At which biaxial strain in the (0001) plane does the mean nearest-neighbour distance of Hg2TeS (P3m1) reach 2.609 Å, within 0.001 Å? This was determined by Stillinger-Weber calculations in LAMMPS. Runs can be carried out at -0.5, 0, +0.5 and +1 % and at no other settings.

A first calculation at 0 % gives a value of 2.603 Å. So far the value is too low. It is known that stretching a crystal usually moves its atoms apart. The search therefore continues with +0.5 %, and the result is 2.606 Å. From a linear estimate based on the last two runs, about +1.00 % is expected to give the target. The calculation is therefore run at +1 % and returns 2.609 Å. This agrees with the target of 2.609 Å within the tolerance, and the search ends after three runs.